### Target volume per atom of CdF2 (fluorite): scan over biaxial strain in the (001) plane

We searched for the biaxial strain in the (001) plane that brought the volume per atom of CdF2 (fluorite) to 13.54 Å³, within 0.02 Å³, using r2SCAN calculations in VASP. Runs were limited to 0, +0.8, +1.6 and +2.4 %, and the answer was sought among these settings only.

We started at +0.8 %, which gave 13.28 Å³. Because stretching a crystal usually gives it more volume, a value that was too low pointed towards +1.6 %. The run at +1.6 % gave 13.41 Å³.

The last two runs, joined by a straight line, pointed to about +2.40 %. The next run was therefore made at +2.4 %, the nearest available setting, and gave 13.54 Å³. That result was close enough to 13.54 Å³, so the search stopped after three runs.

The table below lists all runs described above, in the order in which they were made.

```
strain (%)  volume per atom (Å³)
0.8                        13.28
1.6                        13.41
2.4                        13.54
```